# Searching crystals of space group P3m1 that contain phosphorus for a wanted maximum zone-centre phonon frequency without LO shift

Using SevenNet 0.13.0 with SevenNet-0, I went through 13 crystals of space group P3m1 that contain phosphorus one at a time to find one with a maximum zone-centre phonon frequency without LO shift of 357 cm⁻¹, within 10 cm⁻¹.

Earlier calculations give the bulk modulus of every candidate, listed below.

| candidate | bulk modulus (GPa) |
|---|---|
| InBP2 | 72.0 |
| Al2In4Sb5P | 42.4 |
| AlTlAsP | 58.7 |
| Li3LaSbP | 50.3 |
| Li3LaAsP | 58.1 |
| In2AsP | 51.3 |
| Al4SbPN2 | 75.5 |
| Al4Bi2SbP | 46.7 |
| InBPN | 95.6 |
| AlGa2AsP2 | 74.0 |
| In3TlP4 | 53.9 |
| Li3LaBiP | 47.6 |
| Zr4Hf2P5C | 140.2 |

Guide for the choice: in earlier results for crystals of space group P3m1 that contain phosphorus, those with a higher bulk modulus mostly also have a higher maximum zone-centre phonon frequency without LO shift. Candidate 1 is Zr4Hf2P5C, with a maximum zone-centre phonon frequency without LO shift of 427 cm⁻¹. That's too high, so next is a crystal with a lower bulk modulus: InBPN, at 95.6 GPa. It gives 780 cm⁻¹. Against the rule of thumb, InBPN moved away from the target. Bulk modulus is a guide, not the whole story. Being too high, the result pointed to a crystal with a lower bulk modulus. That was Al2In4Sb5P, at 42.4 GPa, with a result of 309 cm⁻¹. The last two results, joined by a straight line, point to a bulk modulus of about 47.8 GPa. Among the candidates left, Li3LaBiP is nearest, with 47.6 GPa, and gives 352 cm⁻¹. This crystal fits the target of 357 cm⁻¹. The search ends here.